The biaxial strain in the (010) plane that brings the density of Zr3Hf2N5 (C2/m) to 9.7 g/cm³ ± 0.1 g/cm³ is sought, using PBEsol in VASP 6.6.1. Runs are possible only at -2.4, -1.2, 0, +1.2 and +2.4 %.

The search begins at 0 %, with a result of 10.0 g/cm³. Stretching a crystal usually lowers its density. As the value is too high, +1.2 % is the next setting to try. It gives 9.9 g/cm³. A linear estimate from the last two runs puts the target at about +3.6 %. The run at +2.4 %, the closest setting, gives 9.7 g/cm³. This is close enough to 9.7 g/cm³. The search is complete.